Si3N4 (P6_3/m): steering its band gap with the pressure

The task is to find the pressure at which Si3N4 (P6_3/m) has a band gap of 5.25 eV, within 0.01 eV. Calculations with r2SCAN, run in Quantum ESPRESSO, provide the answer. All geometries had first been relaxed with PBEsol, a different method from the one used here. The available runs cover 0, 5, 10 and 20 GPa and nothing in between.

A first run at 0 GPa returns 4.99 eV. The search began at one boundary of the settings, where the value proved too low. Moving to the only side left, it tries 10 GPa and finds 5.14 eV. Drawing a straight line through the last two points puts the target near 17.3 GPa. The closest setting we can use is 20 GPa, and it yields 5.25 eV. This result falls inside the tolerance, and the search stops here.